This section follows a search for the biaxial strain in the (0001) plane that gives TaSe2 (CdI2 type) a density of 8.41 g/cm³, within 0.02 g/cm³, the density being calculated with optB88-vdW in SIESTA 5.4.2. Runs are possible at no settings other than -2, -1, 0, +1 and +2 %, so the question can be answered only to within the spacing of this set.

We begin at 0 %, where the calculation gives 8.24 g/cm³. It is known that stretching a crystal usually lowers its density. With the current value too low, this fixes the side on which the search must continue, and the run with −2 % returned 8.48 g/cm³. A linear estimate from the last two results places the target at about −1.4 %, so the next run is made at −1 %, the closest setting available, and gives 8.37 g/cm³. The search therefore stops here. The target value 8.41 g/cm³ lies between the results for the adjacent settings −2 % and −1 %, but both miss it by more than the tolerance allows. The better of the two is −1 %, with 8.37 g/cm³, while a straight line through both results meets the target at approximately −1.4 %.